Search among crystals of space group Pmm2 for a target volume per atom

The aim is to find, among 12 crystals of space group Pmm2, one with a volume per atom of 27.9 Å³ ± 0.6 Å³. Candidates are calculated one by one with optB88-vdW in CP2K 2026.2.

The table below gives the known mean atomic mass for each candidate.

<table>
<tr><th>candidate</th><th>mean atomic mass (u)</th></tr>
<tr><td>TaNbP2</td><td>84</td></tr>
<tr><td>NbW3Te8</td><td>139</td></tr>
<tr><td>TaNbW2Se8</td><td>106</td></tr>
<tr><td>Si11Ge</td><td>32</td></tr>
<tr><td>Hf2TaNbN4</td><td>86</td></tr>
<tr><td>TiTaSn2O6</td><td>56</td></tr>
<tr><td>TiWMo2Se8</td><td>88</td></tr>
<tr><td>Zr2BrN2Cl</td><td>54</td></tr>
<tr><td>NbW3S8</td><td>75</td></tr>
<tr><td>NbW3Se8</td><td>106</td></tr>
<tr><td>TaW2MoTe8</td><td>139</td></tr>
<tr><td>AlB3P2N2</td><td>19</td></tr>
</table>

Earlier data on crystals of space group Pmm2 show a trend. A higher mean atomic mass mostly comes with a larger volume per atom.

We start with Si11Ge, which gives 20.7 Å³. This is too low. A crystal with a higher mean atomic mass is next: TaNbP2, with 84 u. It gives 16.2 Å³. The result for TaNbP2 moved away from the target, against the rule of thumb. The mean atomic mass is not all that counts. The search continues. To bring the value up, a crystal with a higher mean atomic mass is chosen. This is NbW3Te8 (139 u), which gives 27.6 Å³. This crystal matches the target. No further candidates are needed.